Calculations with PBE in VASP were used to find the biaxial strain in the (0001) plane giving Fe2S3 (R-3c) a mean nearest-neighbour distance of 2.2502 Å, within 0.0010 Å. Runs were possible only at the following settings: -0.8, 0, +0.8 and +1.6 %.

The first run, at -0.8 %, gave 2.2393 Å. The next setting, +0.8 %, was chosen on the side indicated by the fact that stretching a crystal usually moves its atoms apart, as the value so far was too low. It gave 2.2614 Å. From the last two runs, a linear estimate pointed to about -0.01 %. At 0 %, the nearest setting available, the result was 2.2506 Å. This was within the tolerance, and the search ended after three runs.

The table below records every run in the order in which it was carried out.

| strain (%) | mean nearest-neighbour distance (Å) |
|---|---|
| -0.8 | 2.2393 |
| 0.8 | 2.2614 |
| 0 | 2.2506 |